This study addressed the biaxial strain in the (0001) plane required for a volume per atom of 16.51 Å³ in HfSnO3 (R-3), within 0.04 Å³. The volume per atom was calculated with rev-vdW-DF2 using VASP. Only the settings -4.5, -3, -1.5 and 0 % were available for the calculations.

A first calculation was performed at 0 % and yielded 17.24 Å³.

Because stretching a crystal usually gives it more volume and the last result was too high, the search proceeded to -1.5 %. This run gave 17.03 Å³.

A linear estimate from the last two runs placed the target near -5.2 %. The run at -4.5 %, the closest available setting, yielded 16.52 Å³.

With this value within the tolerance, the search ended.

The following table records every run described above, in chronological order.

| strain (%) | volume per atom (Å³) |
|---|---|
| 0 | 17.24 |
| -1.5 | 17.03 |
| -4.5 | 16.52 |